## A search among crystals that contain sodium for a chosen volume per atom

Among 11 crystals that contain sodium, I wanted to find one with a volume per atom of 35.0 Å³, allowing 0.7 Å³. Rather than calculating all of them, I computed the volume per atom with r2SCAN in the unnamed plane-wave code for one candidate after another. I list here the mean atomic mass of the candidates, a quantity already available for all of them.

```
candidate,structure,mean atomic mass (u)
NaMgGaO3,C2/c,27.50
NaCuTe,P4/nmm,71.38
BaNa2SiS4,I-42m,42.45
CsNaPdI2Br4,I-4m2,92.86
NaSrIn3P4,P-43m,64.33
NaLiTe2,P3m1,71.28
NaTaO2,P6_3/mmc,58.98
K4Na4ICl3O2,Amm2,36.69
NaCuH2O2,C2,20.09
NaGaSnS4,I-4,48.52
Na3VO4,I-42m,22.99
```

Earlier results for crystals that contain sodium show that those with a higher mean atomic mass mostly have a larger volume per atom. I use this to guide the choice of the next candidate. The search starts with K4Na4ICl3O2. Its volume per atom is 27.4 Å³. Since the value falls short of the target, the next candidate should have a higher mean atomic mass. I chose NaTaO2 (58.98 u) and obtained 10.8 Å³. With NaTaO2 the value went the wrong way, against the expected tendency. Clearly the mean atomic mass does not settle the matter alone, and the search goes on. Since the value falls short of the target, the next candidate should have a higher mean atomic mass. I chose CsNaPdI2Br4 (92.86 u) and obtained 34.8 Å³. I stop here, since this crystal meets the target of 35.0 Å³.